The biaxial strain in the (100) plane at which the volume per atom of Zn5CdO6 (Cm) reaches 12.69 Å³, within 0.01 Å³, is sought here by calculations with PET-MAD-S 1.6 in UPET. The settings considered here are restricted to 0, +0.8, +1.6 and +2.4 %.

The search is begun at 0 %, where 12.45 Å³ is found. It is known that stretching a crystal usually gives it more volume. With the current value too low, the calculation was therefore repeated at +1.6 %, which yielded 12.61 Å³. A straight line through the last two runs reaches the target at about +2.40 %. The nearest available setting, +2.4 %, gives 12.69 Å³. With this value, the target of 12.69 Å³ is met within the tolerance, so the search was ended after three runs.